A screen of crystals that contain magnesium for a chosen band gap

The task: find, among 17 crystals that contain magnesium, one with a band gap of 4.07 eV, to within 0.20 eV. Each candidate is calculated separately with rSCAN in VASP.

The table lists the volume per atom for each candidate. These values come from earlier calculations.

| candidate | volume per atom (Å³) |
|---|---|
| Mg2C3 (Pnnm) | 12.4 |
| MgC2 (I4/mmm) | 12.1 |
| LaMg2 (cubic Laves) | 28.2 |
| Mg3Sn (Cu3Au type) | 22.1 |
| MgScInC2 (P-4m2) | 16.0 |
| MgScCu2 (Heusler) | 15.9 |
| MgF2 (rutile) | 10.7 |
| MgSiAs2 (R-3m) | 18.7 |
| LaMg (CsCl type) | 31.3 |
| Mg2Ge (antifluorite) | 21.5 |
| MgSe (NiAs type) | 20.4 |
| Mg2ZrSnO6 (Fm-3m) | 13.1 |
| MgZnO2 (R3m) | 11.8 |
| MgScAg2 (Heusler) | 18.9 |
| MgSe (wurtzite) | 26.1 |
| MgO (P6_3/mmc) | 10.9 |
| MgTl2C2 (P-3m1) | 16.9 |

We use a trend from earlier results. In crystals that contain magnesium, the band gap is mostly smaller when the volume per atom is larger. First candidate: Mg2C3. Result: 1.98 eV. This is too low. So the next crystal should have a smaller volume per atom. We take MgF2, with volume per atom 10.7 Å³. It gives 8.09 eV. A straight line through the last two results puts the target at a volume per atom of about 11.8 Å³. Of the remaining candidates, MgZnO2 comes nearest (11.8 Å³). It gives 2.23 eV. Too low. We move to a smaller volume per atom and pick MgO, whose volume per atom is 10.9 Å³. This gives 4.12 eV. So the search ends with this crystal, close enough to 4.07 eV.